Here we search for the share of As replaced by P that brings the volume per atom of AlGa3In2As6 (C2) to 25.491 Å³ within 0.100 Å³, using PBE in VASP. Only 0, 16.7, 50, 83.3 and 100 % can be chosen as settings for a run.

Our first calculation is at 83.3 %. It gives 23.021 Å³. That is too low, and from a single run we cannot tell which way to go. A second run at 100 % gives 22.559 Å³. That step took us the wrong way. At 50 %, on the opposite side, the result is 23.970 Å³. We keep going the same way, to 16.7 %, and obtain 24.983 Å³. The linear estimate from the two latest results is about 0 %. The closest setting to that is 0 %, which gives 25.510 Å³. That is within the tolerance, and the search ends here.